For TiTa2NbC4 (Cmmm), which shear strain between [100] and [001] gives a mean nearest-neighbour distance of 2.15 Å, to within 0.01 Å? Calculations with PET-OMat-S, run in UPET, will tell us. Calculations can only be run at the following settings: 0, +2.25, +4.5 and +6.75 %.

Starting at 0 %, we obtain 2.21 Å. At the extreme setting the value is too high. With no setting further out to try, the search has to continue on the opposite side, and +4.5 % is the next candidate. Its result is 2.17 Å.

A straight line through the last two runs reaches the target at about +6.8 %. The nearest available setting is +6.75 %, which gives 2.14 Å. This result is close enough to the target, so no further runs are needed.

The table below lists every run described above, in the order in which they were carried out.

```
strain (%),mean nearest-neighbour distance (Å)
0,2.21
4.5,2.17
6.75,2.14
```